**Search over share of O replaced by S for a chosen density of SrO (rock salt)**

The question is which share of O replaced by S brings the density of SrO (rock salt) to 4.13 g/cm³, within 0.07 g/cm³. Each run uses PBE in VASP. Runs can be made at 0, 25, 50, 75 and 100 % and at no other settings.

A first calculation at 0 % yields 4.88 g/cm³. The first run used the extreme setting and gave a value that is too high, so only settings on one side remain. The next is 25 %, which gives 4.32 g/cm³. The last step went the right way but not far enough. At 50 %, further on, the result is 3.97 g/cm³. Between the neighbouring settings 25 % and 50 % the result passes 4.13 g/cm³, yet neither result is within tolerance. Closest: 50 %, with 3.97 g/cm³. Interpolating linearly gives about 39 %.